Calculations with r2SCAN in the unnamed code were used to establish the pressure at which Mo (bcc) attained a mean nearest-neighbour distance of 2.6830 Å, with a tolerance of 0.0020 Å. The grid of settings comprised 0, 5, 10 and 15 GPa only.

The initial setting was 0 GPa, giving 2.7283 Å. The run so far had given a value that was too high. The next setting, 5 GPa, was taken on the side indicated because pressure usually brings the atoms closer together. It yielded 2.7122 Å. According to a linear estimate based on the last two runs, the target lay at about 14.1 GPa. The next run was therefore made at 15 GPa, giving 2.6834 Å. This was within the tolerance, and the search ended.